## Selecting from crystals that contain oxygen by band gap

Using GPAW 26.7.0 with HSE06@PBE, we calculate the band gap of 12 crystals that contain oxygen, one at a time, until one reaches 2.85 eV within 0.20 eV. Structural relaxation was done separately, with PBE+D3(BJ). The table below gives the known mean atomic mass of every candidate.

| candidate | structure | mean atomic mass (u) |
|---|---|---|
| As4S3O3 | C2 | 44 |
| AgPH2O2 | C2/m | 29 |
| Sn2CO2 | I-4m2 | 56 |
| MgSn2O3 | P2_1/m | 52 |
| MgH2O2 | P-3m1 | 12 |
| LaBiS2O | P4/nmm | 86 |
| LiSe2ClO2 | Imm2 | 39 |
| NaNbSb2O6 | P4mm | 46 |
| Li4I2O | I4/mmm | 43 |
| PbO | Pbcm | 112 |
| Al2SbAsO8 | P222 | 32 |
| SiO2 | I4/mcm | 20 |

In earlier results for crystals that contain oxygen, candidates with a higher mean atomic mass were mostly those with a smaller band gap. This informs which one we try next.

We start with AgPH2O2, which gives 3.73 eV. To bring the value down, the search moves to a higher mean atomic mass and takes Li4I2O (43 u), which gives 5.33 eV. Against expectation, Li4I2O moved the result away from the target. The mean atomic mass is clearly only part of the picture, and we continue. To bring the value down, the search moves to a higher mean atomic mass and takes LaBiS2O (86 u), which gives 1.27 eV. The result is below the target. Next is Sn2CO2, with a lower mean atomic mass of 56 u, giving 1.25 eV. For Sn2CO2, the value went the wrong way despite its mean atomic mass, which shows that other factors matter too. The search goes on. Since the value falls short, we try As4S3O3, whose mean atomic mass is lower at 44 u. It gives 3.00 eV. The search ends here, since this crystal is the one that matches 2.85 eV.